## Finding the biaxial strain in the (100) plane that gives Y3Sc2AlN6 (Cm) the wanted density

The question is at which biaxial strain in the (100) plane the density of Y3Sc2AlN6 (Cm) reaches 5.05 g/cm³, within 0.01 g/cm³. We answer it with r2SCAN calculations in VASP. We can only run the calculation at a fixed set of settings, namely -0.8, 0, +0.8 and +1.6 %.

Starting at 0 %, the result is 5.10 g/cm³.

The value so far is too high. We know that stretching a crystal usually lowers its density, so the next setting should lie on the side that corrects this. That points to +0.8 %, which gives 5.05 g/cm³.

That is within the tolerance, so the search ends here, after two runs.